**Finding the right biaxial strain in the (100) plane for a target density in WMoSeS3 (Cm)**

My question here is simple: what biaxial strain in the (100) plane brings the density of WMoSeS3 (Cm) to 7.31 g/cm³, give or take 0.03 g/cm³? To find out, I ran PET-OMat-S+D3(BJ) calculations in UPET. The settings available to me were limited to -3, -1.5, 0, +1.5 and +3 %.

My first run, at 0 %, gives 6.97 g/cm³. So far the value was too low. It is well established that stretching a crystal usually lowers its density, so the next setting to try was -3 %, and it gave 7.29 g/cm³. This is within the tolerance, so the search is over.